The question is at which strain along [010] under uniaxial stress the volume per atom of SiGeO4 (Cmmm) comes to 9.11 Å³, within 0.01 Å³. It was answered by calculations with PET-OMat-S using UPET 0.3.1. Runs are restricted to the settings 0, +1, +2 and +3 %.

Initially, a value of 8.87 Å³ was obtained at 0 %. Because stretching a crystal usually gives it more volume, a value that is too low indicates on which side the next setting should lie. Accordingly, +1 % was tried, with a result of 8.95 Å³. By a linear estimate, the target is reached at about +3.0 %. The run at the nearest setting, +3 %, yielded 9.11 Å³. The value agrees with the target of 9.11 Å³ within the tolerance, and the search was therefore stopped after three runs.